We are looking for a crystal among 13 crystals of two elements whose mean nearest-neighbour distance is 2.52 Å to within 0.03 Å. The mean nearest-neighbour distance is calculated for one candidate after another, using r2SCAN+rVV10 in VASP. Here are the candidates with their mean atomic mass, which is known in advance.

\begin{tabular}{lr}
\hline
candidate & mean atomic mass (u) \\
\hline
NbMo (P4/mmm) & 94 \\
Pt3Sn (Cu3Au type) & 176 \\
GeC (zinc blende) & 42 \\
SnC (P6\_3mc) & 65 \\
HgS (P3\_221) & 116 \\
HgBr (I4/mmm) & 140 \\
HfS2 (P4\_2/nmc) & 81 \\
Mo3C2 (P4/mbm) & 62 \\
GeC (R3m) & 42 \\
InN (zinc blende) & 64 \\
RhPb (NiAs type) & 155 \\
PbS (P6\_3/mmc) & 120 \\
Si7C9 (Pmm2) & 19 \\
\hline
\end{tabular}

Earlier results for crystals of two elements show that those with a higher mean atomic mass mostly have a larger mean nearest-neighbour distance. We used this to guide our choice of candidates.

1. The calculation for NbMo, the first candidate, gives 2.66 Å.
2. Since we are above the target, we look for a lower mean atomic mass. For HfS2 it is 81 u, and the result is 2.51 Å.

With this result the crystal meets the requirement, and the search stops.